## Finding the wanted minimum direct gap among crystals that contain selenium

Which of 12 crystals that contain selenium has a minimum direct gap of 1.94 eV, to within 0.07 eV? I answer it with AM05+U in VASP, one candidate after another. Here is the mean nearest-neighbour distance for each candidate, as known from earlier calculations.

| candidate | mean nearest-neighbour distance (Å) |
|---|---|
| Mg2Zn2SeS3 (P3m1) | 2.3733 |
| CdSe (zinc blende) | 2.6467 |
| GaCuSeS (Cc) | 2.3134 |
| Zn3CdSe2S2 (P3m1) | 2.3710 |
| Zn2Pb2SeS3 (P3m1) | 2.4994 |
| Zn2Hg2SeS3 (P3m1) | 2.4122 |
| Zn3HgSe2S2 (P3m1) | 2.3729 |
| Zn2Cd2SeS3 (P3m1) | 2.4070 |
| Zn2CdSe3 (P3m1) | 2.4499 |
| BeSe (zinc blende) | 2.2272 |
| ZnSe (zinc blende) | 2.4173 |
| MgZn3Se2S2 (P3m1) | 2.3651 |

For crystals that contain selenium, earlier results show the minimum direct gap mostly falling as the mean nearest-neighbour distance rises. I use this to pick the next candidate. I start with Zn3CdSe2S2, which gives 1.59 eV. The value is too low. Next is MgZn3Se2S2, with a smaller mean nearest-neighbour distance of 2.3651 Å, and it gives 1.96 eV. It falls within the tolerance, so this crystal is the one, found after two runs.